H4C9N2O (C2/m): adjusting the pressure to reach a given band gap

Using VASP and SG4, we look for the pressure at which the calculated band gap of H4C9N2O (C2/m) equals 1.23 eV, allowing a deviation of 0.01 eV. Before these calculations, all structures were relaxed with a different method, HSE06+D3. Keep in mind that runs are available only at 0, 0.5, 1, 1.5 and 2 GPa, so the answer has to be one of these values.

Our first run is at 0 GPa, and it comes out at 1.37 eV. Since the first run already sat at an end of the range and came out too high, the search can only move the other way. 1 GPa gives 1.28 eV. If we draw a straight line through the two most recent results, it meets the target near 1.56 GPa. We therefore run at 1.5 GPa, the closest setting we can use, and get 1.23 eV. This result is within the tolerance, which completes the search.

The table below lists every run described above, in the order in which it was carried out.

\begin{tabular}{lr}
\hline
pressure (GPa) & band gap (eV) \\
\hline
0 & 1.37 \\
1 & 1.28 \\
1.5 & 1.23 \\
\hline
\end{tabular}